# Finding the biaxial strain in the (0001) plane at which MoTeSe (P6_3mc) reaches a set density

The aim is to find the biaxial strain in the (0001) plane at which MoTeSe (P6_3mc) has a density of 7.585 g/cm³, to within 0.020 g/cm³. The runs use LDA in Quantum ESPRESSO. The settings available for the runs are -1.6, -0.8, 0, +0.8 and +1.6 %, and no others.

The search opens with a run at 0 %, which gives 7.757 g/cm³. So far the result is too high. We know that stretching a crystal usually lowers its density, so the next run uses +0.8 %. It gives 7.669 g/cm³. Following a straight line through the two latest results, the target should lie near +1.56 %. The run at +1.6 %, the nearest setting, gives 7.580 g/cm³. The result matches the target within the tolerance, so we stop here.